Finding the biaxial strain in the (110) plane at which Si (diamond) reaches a wanted volume per atom

This search targets a volume per atom of 20.7 Å³ (within 0.1 Å³) for Si (diamond), varying the biaxial strain in the (110) plane. All runs use AM05 in SIESTA 5.4.2. Runs can be performed at -3, -1.5, 0, +1.5 and +3 %, but not at any intermediate setting.

We start at −3 %, which gives 19.4 Å³. The value we have is too low, and stretching a crystal usually gives it more volume. This places the next run at −1.5 %, which returns 19.8 Å³. A straight line through the last two runs reaches the target at about +1.9 %. The nearest available setting, +1.5 %, gives 20.7 Å³. The result falls within the tolerance, and no further runs are needed.